## Dependence of the mean nearest-neighbour distance of MgTa2O6 (P4_2/mnm) on the pressure and choice of a working point

The aim of this experiment is to find the pressure at which MgTa2O6 (P4_2/mnm) has a mean nearest-neighbour distance of 1.967 Å, with a tolerance of 0.002 Å. The runs use PBEsol in VASP. The possible settings for a run are limited to 0, 4, 8, 12 and 16 GPa, so the answer has to be found among these values.

We begin at 0 GPa, which yields 1.991 Å. The value so far is too high. Since pressure usually brings the atoms closer together, the next run moves to 8 GPa, which gives 1.975 Å. A linear estimate from the last two points puts the target near 12.0 GPa, so the run is made at 12 GPa, the closest setting available, and gives 1.968 Å. The result lies close enough to the target of 1.967 Å, and the search stops after three runs.